**Matching a desired volume per atom within a set of crystals that contain tellurium**

The task is to pick, from 11 crystals that contain tellurium, a crystal with a volume per atom of 18.21 Å³ within 0.50 Å³. We calculate the volume per atom with PBEsol in VASP 6.6.1, one candidate at a time. Below we list the mean atomic mass of all candidates, which is already known.

| candidate | structure | mean atomic mass (u) |
|---|---|---|
| Cs2TeI3Br3 | R3m | 113 |
| Na2Li2TeO | R-3m | 34 |
| Na4TeO5 | P-1 | 30 |
| Sn4Te3Se | P4/mmm | 117 |
| Cr5FeTe3Se3 | P3m1 | 78 |
| Zn2CdHgTe4 | P-42m | 119 |
| Be5Hg2TeS6 | R3m | 55 |
| Zn2Hg2TeSe2S | P3m1 | 106 |
| Zn3Hg2Te5 | I-4m2 | 124 |
| Hg5TeSe2S2 | Imm2 | 135 |
| TaAu3Te2Se2 | Cmm2 | 148 |

Earlier results help here. Among crystals that contain tellurium, those whose mean atomic mass is higher mostly have a volume per atom that is larger, and this guides the choice.

For Cs2TeI3Br3, the first candidate, the result is 40.08 Å³. The value lies above the target, so the next candidate should have a lower mean atomic mass. We choose Na4TeO5 (30 u) and obtain 12.35 Å³. Following a straight line through the previous two results leads to a mean atomic mass of about 48 u, so the next candidate is Be5Hg2TeS6, at 55 u. It gives 18.16 Å³. This crystal is the one we were looking for, found after three runs.